Our goal is a crystal with a transverse speed of sound of 2.00 km/s, within 0.04 km/s, chosen from 10 crystals of space group P4/mmm that contain iridium. The calculations use SevenNet-l3i5 in SevenNet 0.13.0, and we run them for one candidate at a time.

Before we begin, it helps to look at the volume per atom of each candidate. The values come from earlier calculations and are shown below.

```
candidate  volume per atom (Å³)
TaCo2Ir                   13.25
CuIr                      13.58
TaCuIr2                   14.77
Al2CoIr                   12.52
NbRhIr2                   15.13
Ga2Ir                     17.63
Sc2V2CuIr                 16.36
Ti2MnIr                   14.46
FeNiIr2                   12.70
NiIr                      12.69
```

Earlier calculations on crystals of space group P4/mmm that contain iridium show a trend that guides our choice: crystals of this kind with a larger volume per atom mostly have a lower transverse speed of sound.

We begin the search with NiIr. The result is 2.48 km/s. Since the value exceeds the target, the next candidate should have a larger volume per atom. The calculation for Ti2MnIr, whose volume per atom is 14.46 Å³, gives 2.29 km/s. A linear estimate from the last two results suggests a volume per atom of about 17.16 Å³. Among the crystals still left, Ga2Ir is nearest, at 17.63 Å³. Its result is 1.60 km/s. The last two results define a straight line, and that line meets the target at a volume per atom of about 15.79 Å³. Of the remaining candidates, Sc2V2CuIr, with 16.36 Å³, is the best match. It gives 1.98 km/s. This falls within the tolerance, so the search is complete after four runs, and this crystal is our answer.